How to screen crystals with the zinc-blende structure for a target band gap

Using r2SCAN in VASP, we will calculate the band gap of 13 crystals with the zinc-blende structure one by one until we find one at 0.72 eV, allowing a deviation of 0.08 eV. The structures used here were relaxed beforehand with a different method, PBE.

The following table shows the mean atomic mass of each candidate, known in advance.

| candidate | mean atomic mass (u) |
|---|---|
| BN | 12.4 |
| SiSn | 73.4 |
| ZnO | 40.7 |
| SiPb | 117.6 |
| GaN | 41.9 |
| InAs | 94.9 |
| GeC | 42.3 |
| SiGe | 50.4 |
| CdSb | 117.1 |
| FeN | 34.9 |
| InP | 72.9 |
| ZnSe | 72.2 |
| GeSn | 95.7 |

Among crystals with the zinc-blende structure, those with a higher mean atomic mass have mostly shown a smaller band gap in earlier results. That rule guides the choice here.

Starting with InAs, the calculation yields 0.00 eV.

That falls short, so the next candidate is SiSn, with a lower mean atomic mass of 73.4 u. Its result is 0.69 eV.

Here we have found the crystal we wanted, after two runs.